## Density of MgCN2 (R-3m) as a function of pressure

The pressure is varied until the calculated density of MgCN2 (R-3m) comes within 0.02 g/cm³ of 2.82 g/cm³. All runs use PBEsol in VASP. Calculations can be carried out only at the following settings: 0, 4, 8, 12 and 16 GPa.

At 0 GPa, the first run yields 2.47 g/cm³.
At this stage the result was too low. It is known that pressure raises the density. Accordingly, the search moved to 8 GPa, where the calculated value was 2.65 g/cm³.
Drawing a straight line through the two latest results gives about 15.6 GPa for the target. The run is made at 16 GPa, the nearest available setting, and yields 2.81 g/cm³.
As this is within the tolerance of the target value, no further runs were made. The search required three runs.

The runs described above are listed in the following table in the order in which they were carried out.

| pressure (GPa) | density (g/cm³) |
|---|---|
| 0 | 2.47 |
| 8 | 2.65 |
| 16 | 2.81 |